# Biaxial strain in the (001) plane required for a specified volume per atom in Ti2TaNbRu4 (P4/mmm)

Objective: find the biaxial strain in the (001) plane at which the volume per atom of Ti2TaNbRu4 (P4/mmm) reaches 15.730 Å³, within 0.020 Å³. Method: PET-MAD-S 1.6 calculations in UPET. The accessible settings are limited to 0, +0.8, +1.6 and +2.4 %.

The first run, at 0 %, gives 15.300 Å³.

The current value is too low. Since stretching a crystal usually gives it more volume, the next run uses +1.6 %. It gives 15.582 Å³.

Drawing a straight line through the last two points puts the target near +2.44 %. The run at +2.4 %, the closest available setting, gives 15.736 Å³.

The target of 15.730 Å³ is met within tolerance, and the search stops here.